# Finding the share of Pb replaced by Sn that sets the lattice parameter a of PbO (single layer)

At which share of Pb replaced by Sn does the lattice parameter a of PbO (single layer) reach 3.9306 Å, within 0.0100 Å? We answer this with MACE-MPA-0 calculations in MACE. Calculations exist for 0, 25, 50 and 75 % and for no other settings.

First run: 25 %, giving 4.0269 Å. This is too high. One run does not show which way to go, so we try 0 %. It gives 4.0725 Å. A linear estimate from the last two runs points to about 78 %. We run the nearest setting, 75 %, and get 3.9076 Å. The target lies between the results at 25 % and 75 %. So we try 50 %, between them. It gives 3.9659 Å. We found no setting within the tolerance. The target of 3.9306 Å lies between the values for 50 % and 75 %. Of these, 75 % is closer, at 3.9076 Å. Interpolating between the two gives roughly 65 %.